### BiVO4 (I4_1/amd): adjusting the pressure to reach a given lattice parameter a

Using VASP and PBEsol, we look for the pressure at which the calculated lattice parameter a of BiVO4 (I4_1/amd) equals 7.173 Å, allowing a deviation of 0.010 Å. You are limited to the settings 0, 3, 6, 9 and 12 GPa, and no runs can be made at values in between.

At 0 GPa, where we start, the calculation gives 7.303 Å. Our current result is too high, and we know that pressure usually shortens the lattice parameters. This tells us which side of the range to search, and the next run, with 3 GPa, gives 7.232 Å. Fitting a straight line through the last two runs, we expect the target at about 5.5 GPa, so the next run is at 6 GPa, the nearest possible setting. It gives 7.170 Å. This lies within the tolerance of the target, so the search ends here.